### Screening point defects in crystals that contain nitrogen for a desired change in volume per atom

The question considered here is which of 14 point defects in crystals that contain nitrogen reaches a change in volume per atom of 3.86 % to within 0.20 %. Calculations in the unnamed code with r2SCAN+SOC address it, candidate by candidate. The distance to the site's neighbours of each candidate is known from earlier calculations and is listed in the following table.

```
candidate  crystal structure                      defect  mean distance to neighbours (Å)
ZrN                rock salt  Nb-doped, cell of 32 atoms                             2.30
TiN                rock salt  La-doped, cell of 54 atoms                             2.34
Ta4NbN5                P-6m2  Mo-doped, cell of 40 atoms                             2.22
Zn2GeSnN4                 Pc  Ga-doped, cell of 32 atoms                             1.94
Zr3WMo2N6                 R3                    16.7% Hf                             2.26
BN                  wurtzite  As-doped, cell of 72 atoms                             1.91
MoN                 P6_3/mmc  Zr-doped, cell of 72 atoms                             2.25
TaN                  WC type  Se-doped, cell of 36 atoms                             2.39
NbN                  WC type  As-doped, cell of 36 atoms                             2.38
HfN                rock salt  Mg-doped, cell of 54 atoms                             2.23
Sc2InN3                 Immm                      10% Zr                             2.25
TaMoN                 P4/nmm                      25% As                             2.84
Y8C3N                   R-3m                    3.12% Hf                             2.21
Nb4N5                   I4/m                        5% P                             2.32
```

The choice of candidates draws on earlier results for point defects in crystals that contain nitrogen, which indicate that a larger distance to the site's neighbours mostly goes together with a larger change in volume per atom.

The search begins with As-doped NbN, for which the calculation gives 0.38 %. To raise the result, a candidate with a larger distance to the site's neighbours is selected, namely Se-doped TaN (2.39 Å). It yields 3.52 %. Since the result falls short of the target, the next candidate is chosen with a larger distance to the site's neighbours. This is TaMoN with 25% As, with a distance to the site's neighbours of 2.84 Å, and its calculation yields 23.06 %. The search ends here without success. On the basis of the results so far and the rule that directed the search, the wanted crystal would have a distance to the site's neighbours between 2.39 Å and 2.84 Å. Among the candidates not yet tried, none lies in this interval. The closest value reached was Se-doped TaN's, 3.52 %.